Using SOGGA in VASP, we will search for the pressure at which the lattice parameter c of Lu2BiN (P4/nmm) comes to 8.5127 Å, allowing a deviation of 0.0100 Å. Before you choose, check which settings are available. The calculations exist only for 0, 2, 4 and 8 GPa.

As a first run, we take 0 GPa. This gives 8.6843 Å. So far the value is too high. Since pressure usually shortens the lattice parameters, the next setting should lie on the side this points to, so we try 2 GPa. It gives 8.5969 Å. A straight line through the last two runs reaches the target at about 3.9 GPa. The nearest available setting is 4 GPa, which gives 8.5193 Å. This result is close enough to the target of 8.5127 Å, and the search stops here after three runs.